Matching a target volume per atom within crystals of space group I4mm that contain rhodium

The aim is to find, among 12 crystals of space group I4mm that contain rhodium, a crystal whose volume per atom is within 0.3 Å³ of 24.6 Å³. Each candidate is calculated in turn with PBEsol in GPAW 26.7.0. Known values of mean atomic mass for the candidates are given below.

```
candidate,mean atomic mass (u)
LaRhSn3,120
MgRhGe3,69
BaIn2AgRh,116
NaRhGe3,69
BaSrRhO4,56
LaRhSi3,65
LaRhGe3,92
SrRhGe3,82
LaRhPb3,173
BaRh2AsP,90
LaGa3Rh,90
CdRhGe3,87
```

Since earlier results for crystals of space group I4mm that contain rhodium show that a higher mean atomic mass mostly goes with a larger volume per atom, the choice follows this trend. The search begins with NaRhGe3, with a volume per atom of 19.1 Å³. This is too low, so a crystal with a higher mean atomic mass follows: LaRhSn3 (120 u), which gives 24.4 Å³. This crystal matches the target of 24.6 Å³ within tolerance and is the one sought, found after two runs.